## Finding a crystal with a set band gap among crystals of space group I-43m that contain oxygen

In this section I try to find which of 13 crystals of space group I-43m that contain oxygen has a band gap of 3.26 eV to within 0.20 eV, calculating the band gap of one candidate after another with PBEsol in VASP. The mean atomic mass of every candidate is already known and is listed in the table below.

```
candidate  mean atomic mass (u)
Li3TaO4                    33.2
La3Sb5O12                  60.9
Li3BiO4                    36.7
Ag3SbO3                    70.5
Na3SbO3                    34.1
K3SbO4                     37.9
Lu3Sb5O12                  66.3
Eu3Sb5O12                  62.8
TaTl3O4                   107.3
Li3NbO4                    22.2
Ca4Al6O13                  23.1
Li3SbO3                    27.2
Sr4Al6O13                  31.3
```

The choice of candidates was guided by earlier results for crystals of space group I-43m that contain oxygen, which show that those with a higher mean atomic mass mostly have a smaller band gap.

Starting with Lu3Sb5O12, the band gap comes out as 3.01 eV. This is too low, so the next candidate should have a lower mean atomic mass: Eu3Sb5O12, with a mean atomic mass of 62.8 u, which gives 0.00 eV. Contrary to the rule of thumb, the result for Eu3Sb5O12 went away from the target, showing that the mean atomic mass is not all that counts, and so the search carries on. Since the result is too low, I chose a crystal with a lower mean atomic mass next, namely Li3NbO4 (22.2 u), and it gives 3.95 eV. A linear estimate from the last two results places the target near a mean atomic mass of 29.3 u. Among the candidates left, Sr4Al6O13 is closest at 31.3 u, and its result is 3.38 eV. Since this result lies within the tolerance, this crystal is the one being looked for, and the search was complete after four runs.